We screened 12 crystals that contain silver for an elastic constant C12 of 115.2 GPa, within 3.0 GPa, by calculating one candidate at a time with PET-OMat-S in UPET 0.3.1.

The formation energy of each candidate, known from earlier calculations, is listed below.

\begin{tabular}{lr}
\hline
candidate & formation energy (eV/atom) \\
\hline
TiAgGe (I4/mmm) & -0.2519 \\
Ag3PTe4 (I-42m) & 0.0006 \\
CrAgSeS (R3m) & -0.3515 \\
Li2Ag (P6/mmm) & -0.1812 \\
NiCu2Ag (P4/mmm) & 0.1267 \\
ScAlCdAg (F-43m) & -0.2186 \\
TiAg2Au (P4/mmm) & 0.0025 \\
Ni2CuAg (Heusler) & 0.2442 \\
Ag4TeSe5 (I4/m) & -0.0435 \\
AlCu5AgSn (R3m) & -0.0064 \\
Ni3Ag4Ir (R3m) & 0.2540 \\
Co2AgPd (P-6m2) & 0.2672 \\
\hline
\end{tabular}

For crystals that contain silver, earlier results indicated that the elastic constant C12 was mostly higher when the formation energy was higher. The choice of candidates followed this trend.

First, 37.0 GPa was obtained for Ag3PTe4. To raise the result, we selected Ni3Ag4Ir, whose formation energy of 0.2540 eV/atom was higher, and obtained 119.6 GPa. From a straight line through the two latest results, the target was expected near a formation energy of 0.2405 eV/atom. We therefore calculated Ni2CuAg, with 0.2442 eV/atom, and obtained 149.7 GPa. The value for Ni2CuAg did not follow the rule of thumb and lay further from the target. The formation energy alone thus did not decide the outcome, and the search proceeded. Since the value exceeded the target, the next candidate was chosen with a lower formation energy. The calculation for NiCu2Ag (0.1267 eV/atom) yielded 119.4 GPa. To lower the result, we selected TiAg2Au, whose formation energy of 0.0025 eV/atom was lower, and obtained 114.3 GPa. This crystal was therefore identified as the one sought, and the search ended after five runs.